Finding a target minimum direct gap among crystals of space group C2

The runs below search 9 crystals of space group C2 for one whose minimum direct gap is 0.61 eV, allowing 0.08 eV either way. Each run covers one candidate and uses r2SCAN+D3(BJ) in GPAW. All crystal structures in this set come from an earlier relaxation with PBE+D3(BJ).

The following table shows the mean atomic mass of all candidates, known in advance.

| candidate | mean atomic mass (u) |
|---|---|
| KLiH2O2 | 13.3 |
| InPTe2S2 | 77.5 |
| KCuH2O2 | 22.8 |
| Hg3TeS2 | 132.2 |
| ZnHg2Te3 | 141.6 |
| SeS | 55.5 |
| CuAuO4F2 | 45.3 |
| AlPTe2S2 | 62.9 |
| ZnHg2Se3 | 117.2 |

Among crystals of space group C2, earlier results suggest that the minimum direct gap mostly falls as the mean atomic mass rises. The search uses this to choose the next candidate. The first candidate is SeS, and its minimum direct gap comes out as 1.45 eV. Too high, so the next choice is InPTe2S2, whose mean atomic mass is higher (77.5 u). The result is 0.61 eV. It matches the target of 0.61 eV, so the search ends here.